**SnCO4 (I-4): determination of the biaxial strain in the (001) plane that yields a specified maximum zone-centre phonon frequency without LO shift**

This section determines the biaxial strain in the (001) plane required for SnCO4 (I-4) to reach a maximum zone-centre phonon frequency without LO shift of 946 cm⁻¹ within 1 cm⁻¹. All runs were performed in VASP at the PBE level. Calculations are available only at -2.4, -1.2, 0, +1.2 and +2.4 %.

An initial calculation at +1.2 % resulted in 942 cm⁻¹. A value below the target was obtained, and one run alone gives no direction, so -1.2 % was tried next, with the result 949 cm⁻¹. Joining the last two results by a straight line puts the target at roughly -0.2 %. At 0 %, the nearest available setting, the result was 946 cm⁻¹. This is within the tolerance of the target, and the search was ended after three runs.